Which of 12 crystals that contain selenium has a Debye temperature of 241 K, within 6 K? To find out, I calculated the Debye temperature with PBEsol in VASP for one candidate after another.

Each candidate is listed below with its mean atomic mass, known in advance.

| candidate | structure | mean atomic mass (u) |
|---|---|---|
| Mg3ZnSe4 | Cmmm | 56.77 |
| PdPtSe2 | P-3m1 | 114.86 |
| Ca2SeS | P4/mmm | 47.80 |
| CoSe2 | Pa-3 | 72.29 |
| MnSe | rock salt | 66.95 |
| Sn3TeSeS | P3m1 | 99.13 |
| Zn3Te2Se | Imm2 | 88.39 |
| Mg2TeSe | R-3m | 63.80 |
| Al2Ag2SeS3 | C2 | 55.61 |
| MgZn3Te2Se2 | P3m1 | 79.20 |
| In4CdP4Se | R3m | 77.46 |
| Ga2CuPSeS | C222_1 | 57.50 |

The choice of candidates follows earlier results for crystals that contain selenium: there, those whose mean atomic mass is higher mostly have a Debye temperature that is lower.

I started with Mg2TeSe, whose Debye temperature came out as 330 K.

That is too high, so I moved to a crystal with a higher mean atomic mass: Zn3Te2Se, at 88.39 u. It gave 238 K.

The value is close enough to 241 K, so this crystal is the one I wanted, found after two runs.